**Finding the strain along [11-20] under uniaxial stress that gives TiTaW2 (P-3m1) a target density**

Which strain along [11-20] under uniaxial stress brings the density of TiTaW2 (P-3m1) to 15.287 g/cm³ within 0.005 g/cm³? PET-OMAD-S runs in UPET 0.3.1 decide it. Only -1, 0, +1 and +2 % are available as settings.

The first setting, 0 %, gives 15.361 g/cm³. The result so far is too high, and stretching a crystal usually lowers its density. +2 % is therefore next and gives 15.285 g/cm³.

That meets the target of 15.287 g/cm³ within tolerance after two runs. Search complete. Interpolated between the runs, the setting for exactly 15.287 g/cm³ is about +1.95 %.